## Biaxial strain in the (100) plane as a control parameter for the volume per atom of AlGaO3 (Cm)

This section determines which biaxial strain in the (100) plane brings the volume per atom of AlGaO3 (Cm) to 10.399 Å³ within 0.010 Å³, using PET-OMat-S in UPET 0.3.1. Calculations are available only at 0, +1, +2 and +3 %.

The initial run is made at 0 % and gives 10.307 Å³. So far the value is too low. It is known that stretching a crystal usually gives it more volume. The next run accordingly used +2 % and obtained 10.493 Å³.

From a linear estimate through the last two points, the target lies at about +1.0 %. The next run therefore uses +1 % and gives 10.402 Å³. This meets the target 10.399 Å³ within the tolerance, and no further run is needed.